Screening films that contain aluminium by their ionisation energy

Here we search 8 films that contain aluminium for one with an ionisation energy of 7.02 eV, accepting a deviation of 0.05 eV. The calculations, made one candidate at a time, use r2SCAN+D4 in VASP 6.6.1. It should be mentioned that the crystal structures were taken from an earlier relaxation with PBEsol. We start from earlier calculations, which provide the band gap of each candidate. The following table summarizes them.

| candidate | crystal structure | film | band gap (eV) |
|---|---|---|---|
| Al2AsP(11-20) | R3m | 3.9 Å | 2.406 |
| Al2GaInN4(010) | Cm | 8.1 Å | 1.843 |
| Al4C3(11-20) | R-3m | 8.3 Å | 1.219 |
| Al3InN4(11-20) | P3m1 | 8.0 Å | 1.776 |
| AlGa4Sb5(11-20) | R3m | 8.7 Å | 0.790 |
| Al2O3(0001) | R-3c | 8.7 Å | 5.677 |
| LiAlO2(11-20) | R-3m | 8.4 Å | 4.162 |
| InAlSb2(11-20) | P3m1 | 4.5 Å | 1.671 |

Within films that contain aluminium, earlier results show that the ionisation energy is mostly higher when the band gap is larger. This observation guides the choice that follows. We begin with Al2GaInN4(010). Its ionisation energy comes out as 5.66 eV. The result falls short of the target. Following the rule of thumb, we move to a larger band gap and calculate Al2O3(0001), whose band gap is 5.677 eV. The result is 7.01 eV. With this result we have found the crystal we were looking for, and no further candidates need to be examined.